Task: find the pressure at which Rb5ICl4 (P4/mmm) has a mean nearest-neighbour distance of 3.344 Å, give or take 0.006 Å. Each run uses PBE in GPAW 26.7.0. Only a fixed set of settings is allowed: 0, 0.5, 1 and 1.5 GPa.

Run one, at 0.5 GPa, returns 3.357 Å.

The result so far is too high. Physics gives a guide here: pressure usually brings the atoms closer together. Following it, we choose 1 GPa and obtain 3.329 Å.

Here no setting is good enough. The target, 3.344 Å, lies between the results for 0.5 GPa and 1 GPa, which are neighbours. Both are outside the tolerance. Of the two, 0.5 GPa comes closest with 3.357 Å. Interpolating linearly, the target would be reached at about 0.73 GPa.